This search covers 13 crystals of three elements. The goal is a maximum zone-centre phonon frequency without LO shift of 631.25 cm⁻¹, within 20.00 cm⁻¹. Each candidate is calculated in turn with PET-OMAD-S in UPET 0.3.1.

Below is the mean atomic mass of each candidate, known before the search.

```
candidate                  mean atomic mass (u)
ZrW3O8 (P2/m)                             64.23
ZrCdO3 (R-3)                              50.33
AlBO3 (R-3c)                              17.16
ZnHg5Te6 (P31m)                          152.83
BaTaO3 (cubic perovskite)                 73.26
Al4AsP3 (Cm)                              34.47
PdAsS (P2_13)                             71.13
AlGa5N6 (Cm)                              38.30
HfV2Si3 (Cmmm)                            60.77
Pt8Si5Ge3 (Pm)                           119.93
LuYAl6 (P4/mmm)                           53.22
AlGa5Sb6 (P3m1)                           92.18
Sc2InN3 (P3m1)                            41.13
```

The choice of candidate relies on earlier results for crystals of three elements. In those results, the maximum zone-centre phonon frequency without LO shift is mostly lower where the mean atomic mass is higher.

Candidate one is LuYAl6. Its calculated maximum zone-centre phonon frequency without LO shift is 287.45 cm⁻¹. The result is below the target. The next candidate should have a lower mean atomic mass. That is AlBO3, at 17.16 u, which gives 1238.68 cm⁻¹. The linear estimate for the mean atomic mass is about 40.19 u. Of the remaining crystals, Sc2InN3 is closest, at 41.13 u. The value is 632.30 cm⁻¹. This crystal meets the target. No further candidates were checked.